### How to pick, from crystals that contain aluminium, a crystal with a chosen bulk modulus

Which of 15 crystals that contain aluminium has a bulk modulus of 137.6 GPa, within 6.0 GPa? We calculate the bulk modulus with PBEsol in VASP, one candidate at a time.

Here is the volume per atom for each candidate, as found in earlier calculations.

```
candidate      structure  volume per atom (Å³)
TiAlCuW            F-43m                  14.4
AlInTe2           I4/mcm                  28.9
AlFeBi2O6             R3                  11.7
AlCuTe2            I-42d                  26.9
Al4PN3             Pm-3m                  10.4
Al2GaBP3N           Amm2                  15.5
Al2InSb3            P3m1                  31.0
Li2Al3AgTe6         P31m                  26.1
Al2Ga3SbAs4          R3m                  23.9
Al3GaSb4              Pm                  29.1
Al3CuP2Se2         P-4m2                  20.9
TiAlWMo            F-43m                  15.3
MnAl2Mo3            P4mm                  14.3
AlN          zinc blende                  10.5
Al2PN             Pmc2_1                  14.7
```

Earlier results for crystals that contain aluminium show that those with a larger volume per atom mostly have a lower bulk modulus. We can use this to guide our choice.

First up is TiAlWMo, for which we obtain 205.7 GPa.

The result is above the target. Following the rule of thumb, we move to a larger volume per atom and choose Al2Ga3SbAs4 (23.9 Å³), which gives 64.9 GPa.

A linear estimate from the last two results suggests a volume per atom of about 19.5 Å³. Among the crystals still left, Al3CuP2Se2 is nearest, at 20.9 Å³. Its result is 79.0 GPa.

Since the value falls short, we look for a smaller volume per atom. Al2GaBP3N has 15.5 Å³, and its result is 116.2 GPa.

The search is now finished, and it has not found the crystal we were after. From the rule behind the search and the values computed so far, the volume per atom should fall between 15.3 Å³ and 15.5 Å³. Checking the remaining candidates shows that none of them is in this range. The nearest result came from Al2GaBP3N, at 116.2 GPa.